The share of Zr replaced by Nb is varied for ZrC (rock salt). The aim is a volume per atom of 12.454 Å³, with a tolerance of 0.080 Å³. GPAW 26.7.0 computes each run with LDA. Only the following settings can be computed: 0, 25, 50, 75 and 100 %.

We start at 25 %. The result is 11.956 Å³. The value lies below the target. The direction is not yet known. So we try 75 %, which gives 11.126 Å³. This moved away from the target. We turn around and try 0 %. The value is 12.428 Å³. 12.428 Å³ is close enough to 12.454 Å³. The search ends at 0 %, after three runs.